Calculations with r2SCAN+D4 in VASP were used to find at which biaxial strain in the (001) plane the band gap of Na2S (antifluorite) came to 3.180 eV, within 0.010 eV. At no setting other than -2, -1, 0, +1 and +2 % was a run possible.

The search began at +1 %, where the calculation gave 3.107 eV.

The result was too low, and by itself it could not show the direction to take. A run at −1 % followed and gave 3.213 eV.

A straight line through the last two runs reached the target at about −0.4 %. The nearest available setting, 0 %, gave 3.173 eV.

The result lay within the tolerance around the target of 3.180 eV, so no further run was made.

The table below gives every run described above, in the order of execution.

```
strain (%)	band gap (eV)
1	3.107
-1	3.213
0	3.173
```